For a set of 15 films with (100) faces, a candidate with a minimum direct gap of 3.4 eV, within 0.1 eV, was sought. The calculations were performed with the unnamed plane-wave code and r2SCAN, one candidate at a time. For each candidate, the mean nearest-neighbour distance obtained in earlier calculations is summarized in the table below.

| candidate | crystal structure | film | mean nearest-neighbour distance (Å) |
|---|---|---|---|
| MgZn2Hg2Te5(100) | I-4m2 | 8.9 Å | 2.68 |
| Y2ScInN4(100) | I-4m2 | 9.6 Å | 2.27 |
| GaIn4Sb5(100) | I-4m2 | 7.0 Å | 2.78 |
| ThSO(100) | P4/nmm | 7.9 Å | 2.48 |
| MgZn2Te3(100) | Imm2 | 6.5 Å | 2.63 |
| In5Sb2P3(100) | Imm2 | 6.5 Å | 2.60 |
| Zn2GaNO2(100) | Cmc2_1 | 14.4 Å | 1.91 |
| ZrTiO4(100) | Pmma | 7.8 Å | 1.92 |
| Hf2Ti2TeO7(100) | – | 12 Å, Te at the surface | 1.97 |
| HfO2(100) | P4_2/nmc | 3.5 Å | 1.98 |
| Ga2InAs3(100) | I-4m2 | 10.4 Å | 2.48 |
| CaLi2SiO4(100) | I-42m | 5.0 Å | 1.77 |
| BaSrCa2Sb2O(100) | I4mm | 4.8 Å | 2.71 |
| ZrHf3O8(100) | Cmmm | 10.3 Å | 2.02 |
| SnSiO4(100) | P-42_1m | 4.5 Å | 1.68 |

Earlier results for films with (100) faces show that those with a larger mean nearest-neighbour distance mostly have a smaller minimum direct gap. This trend was used to guide the choice of candidates.

The calculation for In5Sb2P3(100), chosen as the first candidate, yielded 0.9 eV. The result lay below the target. Accordingly, a candidate with a smaller mean nearest-neighbour distance was selected, namely Zn2GaNO2(100) (1.91 Å), which gave 1.8 eV. Since the value fell short of the target, SnSiO4(100), with a smaller mean nearest-neighbour distance of 1.68 Å, was calculated next, yielding 3.4 eV. This crystal is therefore the one that was sought, and the search was ended.